The task is to find, among 14 crystals that contain sulfur, one whose band gap is 4.728 eV, within 0.100 eV. I calculate candidates one by one with G0W0@PBE in VASP. I relaxed the crystal structures beforehand with PBE, a different method from the one behind these values.

Each candidate's mean atomic mass, already known beforehand, is in the table below.

| candidate | mean atomic mass (u) |
|---|---|
| NaSbSeS (R3m) | 64 |
| InCo3SnS2 (R-3m) | 68 |
| CaMgS2 (R-3m) | 32 |
| ScAlGaInS6 (R3) | 45 |
| Li2NbPS6 (R3) | 33 |
| MgS2 (R-3m) | 29 |
| Ga2SeS (Pmn2_1) | 63 |
| LiGaSeS (P3m1) | 47 |
| Li4SO (P4/mmm) | 13 |
| Mg2TeS (P-6m2) | 52 |
| HfTiS4 (P-4m2) | 59 |
| Cd2TeS (P-4m2) | 96 |
| Sr2SeS (P4/mmm) | 72 |
| LiAlS2 (R3m) | 25 |

For crystals that contain sulfur, earlier results show the band gap mostly falling as the mean atomic mass rises. I use this to pick the next candidate.

1. First comes Ga2SeS. Its band gap is 2.171 eV.
2. That is too low, so I take a crystal with a lower mean atomic mass next: Li4SO, whose mean atomic mass is 13 u. It gives 4.679 eV.

This lies within the tolerance, so the search ends with this crystal after two runs.